### Target band gap of ScTaO4 (I-4m2): scan over strain along [100] under uniaxial stress

We searched for the strain along [100] under uniaxial stress that brought the band gap of ScTaO4 (I-4m2) to 5.303 eV, within 0.010 eV, using GLLB-SC calculations in GPAW 26.7.0. All structures used here had first been relaxed with r2SCAN. Runs were limited to -3, -1.5, 0, +1.5 and +3 %, and the answer was sought among these settings only.

At 0 %, the first calculation gave 5.236 eV. This came out too low, but one run alone did not show the direction, so a second run followed at +1.5 %, giving 5.174 eV.

A linear estimate from the last two runs put the target at about -1.6 %, so we ran at -1.5 %, the closest setting available. It gave 5.308 eV. That result was close enough to 5.303 eV, so the search stopped after three runs.